This section determines the pressure at which SrSc2NbO6 (R32) attains a change in volume per atom of -4.5 %, with a tolerance of 0.2 %. All runs use r2SCAN+SOC in the unnamed code. Calculations can be run only at the settings 1.5, 3, 4.5 and 6 GPa.

The search starts at 3 GPa, where the value is -2.4 %. The result lies above the target. A single run cannot reveal the trend, so the next run is at 6 GPa. The value there is -4.5 %. The tolerance is satisfied. The search therefore ends.